### Data on SiC (wurtzite): biaxial strain in the (11-20) plane and the resulting density

Runs with PBEsol in VASP 6.6.1 are used to find the biaxial strain in the (11-20) plane at which SiC (wurtzite) has a density of 3.18 g/cm³, to within 0.01 g/cm³. Calculations are available only at the following settings: 0, +0.8, +1.6 and +2.4 %.

A first calculation at 0 % gives 3.21 g/cm³. It is known that stretching a crystal usually lowers its density. With the current value too high, the next run therefore uses +1.6 % and returns 3.13 g/cm³.

A linear estimate from the last two runs puts the target at about +0.60 %. The closest setting available is +0.8 %, and it gives 3.17 g/cm³. The result agrees with the target of 3.18 g/cm³ within the tolerance, so the search stops here.